## A search over share of In replaced by Al for a target lattice parameter a of GaInSbAs (P2)

The question here is which share of In replaced by Al gives GaInSbAs (P2) a lattice parameter a of 4.249 Å, within 0.005 Å. We calculate the lattice parameter a with PBEsol, using GPAW 26.7.0. For this question, the available settings are 0, 33.3, 66.7 and 100 %, and we cannot compute any values in between.

We start at 66.7 % and obtain 4.216 Å. This is too low, and one run does not show which way to move, so we make a second run at 0 %. It gives 4.283 Å.

We fit a straight line to the last two runs and find the target at roughly 34 %. Running at 33.3 %, the nearest available setting, gives 4.249 Å. With 4.249 Å at 33.3 %, the search reaches its target. It needs three runs.